For MgF2 (rutile), we need the share of Mg replaced by Zn at which its volume per atom comes to 11.482 Å³ within 0.030 Å³. We find it with PBEsol runs in VASP. Only the settings 0, 25, 50 and 75 % are available for runs.

A first run at 50 % returns 11.282 Å³. This lies below the target. A second run at 0 % sets the direction and gives 10.894 Å³. A straight line through the last two runs reaches the target at about 76 %. The nearest available setting is 75 %, which gives 11.472 Å³. This lies within the tolerance of the target, so the search ends after three runs.